Using SIESTA with PBE, we calculate the band gap of 9 films that contain antimony one at a time, until one reaches 1.71 eV within 0.06 eV. From earlier calculations, the mean nearest-neighbour distance of every candidate is already known:

| candidate | crystal structure | film | mean nearest-neighbour distance (Å) |
|---|---|---|---|
| InSb(110) | zinc blende | 18.8 Å | 2.876 |
| Ga2BiSb(110) | I-42d | 4.5 Å | 2.703 |
| MgZrSb2(11-20) | R-3m | 6.0 Å | 2.908 |
| GeSb3(0001) | – | 15 Å, Ge at the surface | 2.869 |
| Ga2SbP(11-20) | P3m1 | 4.1 Å | 2.423 |
| MnBiSb3(110) | – | 8 Å, Bi at the surface | 2.785 |
| MnSb3P(110) | – | 8 Å, P at the surface | 2.520 |
| Li3Sb(0001) | P6_3/mmc | 12.5 Å | 2.696 |
| AlGaSbP(11-20) | R3m | 4.1 Å | 2.420 |

For films that contain antimony, earlier results mostly pair a larger mean nearest-neighbour distance with a smaller band gap. Candidates are picked with this in mind.

A first run on GeSb3(0001) yields 0.00 eV.

Since the result falls short, the next pick has a smaller mean nearest-neighbour distance: Ga2SbP(11-20) at 2.423 Å, yielding 1.58 eV.

Too low. Moving to a smaller mean nearest-neighbour distance, we try AlGaSbP(11-20) (2.420 Å) and get 1.70 eV.

With this result, the crystal that was looked for is found after three runs.